The aim is to find which of 15 crystals of two elements has a c-axis thermal expansion coefficient at 300 K of 9.89 ×10⁻⁶/K, to within 0.80 ×10⁻⁶/K. The c-axis thermal expansion coefficient at 300 K is calculated with r2SCAN in VASP 6.6.1, one candidate at a time.

For each candidate, the shear modulus is already known from previous calculations and is tabulated below.

| candidate | structure | shear modulus (GPa) |
|---|---|---|
| MoP | WC type | 147 |
| TiO2 | I4_1/amd | 63 |
| MoSi2 | P6_222 | 164 |
| SiC | wurtzite | 203 |
| Mg2Ge | P4/nmm | 34 |
| TiSe | WC type | 87 |
| BeO | P4_2/mnm | 138 |
| AlAs | wurtzite | 44 |
| CrSi2 | P6_222 | 177 |
| GaSb | R-3m | 32 |
| VSe | WC type | 99 |
| HgS | P3_221 | 11 |
| HgTe | P3_221 | 10 |
| InP | wurtzite | 34 |
| Al2Cu | I4/mcm | 44 |

For crystals of two elements, previous results indicate that the shear modulus and the c-axis thermal expansion coefficient at 300 K tend to move in opposite directions, a higher shear modulus mostly accompanying a smaller c-axis thermal expansion coefficient at 300 K. The next candidate is chosen with this in mind.

The first candidate is HgS, with a c-axis thermal expansion coefficient at 300 K of 23.54 ×10⁻⁶/K. This is too high, so the next candidate has a higher shear modulus: BeO, with 138 GPa. It gives 3.36 ×10⁻⁶/K. The last two results, taken on a straight line, point to a shear modulus of about 97 GPa. Of those still untried, VSe (99 GPa) lies closest, and it gives 10.43 ×10⁻⁶/K. Being within the tolerance, this crystal satisfies the search, and no further candidates are examined.